A crystal with the wanted bulk modulus among crystals of four elements

Target: a bulk modulus of 115.5 GPa, within 6.0 GPa, for one of 10 crystals of four elements. Calculations are done one at a time with PBEsol in VASP.

Known mean nearest-neighbour distance values for the candidates, from earlier calculations:

| candidate | structure | mean nearest-neighbour distance (Å) |
|---|---|---|
| YScIn2N4 | Cm | 2.2833 |
| ZrTiCo2P2 | P-4m2 | 2.3777 |
| SrHfAl2O6 | P4/mmm | 1.9719 |
| NaLi2Rh3O6 | C2/m | 2.0776 |
| Nb2WCN2 | Amm2 | 2.1916 |
| Mg2Hg2SeS3 | Fmm2 | 2.4876 |
| NaSr2AsI2 | P-6m2 | 3.1696 |
| ZnBeCdSe3 | P3m1 | 2.3637 |
| Mg3CdSeS3 | Pmm2 | 2.4734 |
| YScIn2N4 | R-3m | 2.3143 |

Among crystals of four elements, a larger mean nearest-neighbour distance mostly goes with a lower bulk modulus, according to earlier results. The choice follows this. The first calculation, for ZnBeCdSe3, gives 62.2 GPa. To bring the value up, Nb2WCN2 is chosen (mean nearest-neighbour distance 2.1916 Å, smaller). Result: 357.1 GPa. By a straight-line estimate the target lies at a mean nearest-neighbour distance of about 2.3326 Å. Next is YScIn2N4 (R-3m) (2.3143 Å), the closest left: 183.5 GPa. Stopping here. Between 2.3143 Å and 2.3637 Å is where the mean nearest-neighbour distance of the wanted crystal should be, judging by the results and the search rule, yet every remaining candidate falls outside that range. ZnBeCdSe3 came closest, with 62.2 GPa. The target was 115.5 GPa.